Finding a crystal with a given band gap among crystals that contain arsenic

The goal is a band gap of 1.49 eV, within 0.05 eV, among 14 crystals that contain arsenic. Each candidate is calculated in turn, using PBE+D3 in PySCF. All crystal structures used here come from an earlier relaxation with PBE.

Known values of mean atomic mass for all candidates:

<table>
<tr><th>candidate</th><th>structure</th><th>mean atomic mass (u)</th></tr>
<tr><td>Ga3AlAs4</td><td>P3m1</td><td>66.98</td></tr>
<tr><td>Al12Sb2As9P</td><td>Pm</td><td>53.02</td></tr>
<tr><td>Al4SbAs3</td><td>P-43m</td><td>56.81</td></tr>
<tr><td>Al2AsP</td><td>P3m1</td><td>39.96</td></tr>
<tr><td>BaLiAs</td><td>P-6m2</td><td>73.06</td></tr>
<tr><td>Ga2AsP</td><td>P3m1</td><td>61.34</td></tr>
<tr><td>Al12SbAs9P2</td><td>Pm</td><td>49.24</td></tr>
<tr><td>GaAlAs2</td><td>Pmn2_1</td><td>61.64</td></tr>
<tr><td>Al4SbAs3</td><td>Pmm2</td><td>56.81</td></tr>
<tr><td>AlInAsP</td><td>Pmm2</td><td>61.92</td></tr>
<tr><td>Al2AsP</td><td>P-4m2</td><td>39.96</td></tr>
<tr><td>Al4As3P</td><td>Pmm2</td><td>45.46</td></tr>
<tr><td>Al2Ga2SbAs3</td><td>Cmm2</td><td>67.49</td></tr>
<tr><td>In2AsP</td><td>P3m1</td><td>83.88</td></tr>
</table>

The choice is guided by earlier results for crystals that contain arsenic: where the mean atomic mass is higher, the band gap is mostly smaller.

A first run on Ga2AsP yields 0.66 eV. Below target, so we choose a lower mean atomic mass. Al2AsP (P3m1) (39.96 u) gives 1.78 eV. A straight line through the last two results puts the target at a mean atomic mass of about 45.50 u. Of the candidates left, Al4As3P comes nearest with 45.46 u, and it gives 1.50 eV. Here the search ends, since this is the crystal that was looked for.